At which pressure does the mean nearest-neighbour distance of Li2FeOsN6 (R-3) reach 1.894 Å, within 0.003 Å? Calculations with PBE in Quantum ESPRESSO 7.5 answer this. Calculations are available only at the following settings: 0, 4, 8 and 16 GPa.

We begin at 8 GPa and obtain 1.880 Å. The value so far is too low. Since pressure usually brings the atoms closer together, the next setting lies on the side that corrects this, and it is 0 GPa. It gives 1.913 Å. Drawing a straight line through the last two results, we expect the target at about 4.6 GPa. The closest setting we can use is 4 GPa. It gives 1.895 Å. With this result inside the tolerance, the search is complete. It took three runs.

The table below lists every run described above, in the order in which it was made.

```
pressure (GPa)  mean nearest-neighbour distance (Å)
8                                             1.880
0                                             1.913
4                                             1.895
```